### Setting the lattice parameter a of MgO (rock salt) by adjusting the share of Mg replaced by Bi

We want the share of Mg replaced by Bi at which MgO (rock salt) has a lattice parameter a of 4.316 Å, give or take 0.010 Å, and find it with PBEsol in VASP. Only the settings 0, 3.7, 6.25 and 12.5 % are available for runs.

Starting at 0 %, the result is 4.210 Å. With the first run at the end of the available range and its result too low, the search can only move one way. Next is 6.25 %, which gives 4.320 Å. This meets the target of 4.316 Å within the tolerance, so no further runs are needed.